### GaS (single layer): biaxial strain in its plane required for a target electron affinity

We seek the biaxial strain in its plane at which the electron affinity of GaS (single layer) reaches 4.16 eV within 0.04 eV, using calculations with PBE in VASP 6.6.1. Runs exist for 0, +1.2, +2.4 and +4.8 % and for no other setting.

Starting at 0 %, the result is 3.82 eV. The value from the first run, made at an extreme setting, is below the target. The search therefore moves to the settings on one side, starting with +2.4 %, which gives 4.26 eV. Since the target falls between the results at 0 % and +2.4 %, we run at +1.2 %, which lies between them, and obtain 4.04 eV. Between the neighbouring settings +1.2 % and +2.4 % the result passes the target of 4.16 eV, yet neither run is within tolerance. The nearest result is 4.26 eV, from +2.4 %. Interpolating linearly gives about +1.9 % for the target.

The table below gives every run in chronological order.

| strain (%) | electron affinity (eV) |
|---|---|
| 0 | 3.82 |
| 2.4 | 4.26 |
| 1.2 | 4.04 |